We look among 12 films that contain tantalum for one with an electron affinity of 2.367 eV, to within 0.100 eV. Each candidate is calculated separately with r2SCAN in VASP 6.6.1. Keep in mind that the geometries come from an earlier relaxation with PBE. Previous calculations provide the band gap for every candidate:

```
candidate       crystal structure    film  band gap (eV)
TaNbO5(010)                    Cm   3.9 Å            3.1
TaPO(010)                  P2_1/c   5.7 Å            0.2
LiTaO3(11-20)                 R3c   5.2 Å            4.3
YTaO4(010)                   P2/c   5.5 Å            5.2
Ba2YTaO6(110)               Fm-3m   9.0 Å            2.7
HfTa2O6(10-10)              P-3m1   6.3 Å            0.2
TaNbAsP(010)                 Imm2   3.4 Å            0.2
TaNO(001)                  P2_1/c  10.3 Å            2.2
Ta2O5(010)                   Pmmn  13.1 Å            1.4
Ta3N5(001)                   Cmcm  10.3 Å            1.5
TaAlO4(001)                  C2/m   6.2 Å            4.8
TaSiC2(11-20)                 R3m   6.4 Å            0.3
```

Earlier results for films that contain tantalum show that those with a larger band gap mostly have a smaller electron affinity. We use this to guide the choice of the next candidate.

The calculation for Ta2O5(010), our first candidate, returns 4.515 eV. Too high. We move to a crystal with a larger band gap, namely TaAlO4(001) (4.8 eV), which gives 2.353 eV. That meets the requirement, and this crystal is the one the search was after. The search took two runs.